I searched for the biaxial strain in the (0001) plane that gave In2SeS (P-6m2) a density of 5.011 g/cm³ within 0.010 g/cm³, calculating each setting with PBE+D3(BJ) in GPAW. Only the settings -1.6, -0.8, 0, +0.8 and +1.6 % were available for runs, so I could not check anything in between.

I started at +0.8 %, which gave 5.061 g/cm³.

With the result too high, I used the fact that stretching a crystal usually lowers its density to pick the side of the next step. +1.6 % gave 5.011 g/cm³.

That was within the tolerance of the target, so the search stopped there.